At what pressure does Ta4VC5 (C2/m) have a lattice parameter a of 10.285 Å, to within 0.005 Å? I find out with calculations in CP2K, using PBE. The available settings are limited to 0, 3, 6 and 9 GPa. No other settings can be run.

The run at 3 GPa comes first and gives 10.315 Å. Because pressure usually shortens the lattice parameters, a value that is too high tells me which side to search. I choose 9 GPa and obtain 10.252 Å. On a straight line through the last two runs the target lies at about 5.9 GPa, so I go to 6 GPa, the nearest setting on offer. It gives 10.283 Å. The result falls inside the tolerance, and I stop the search at this point.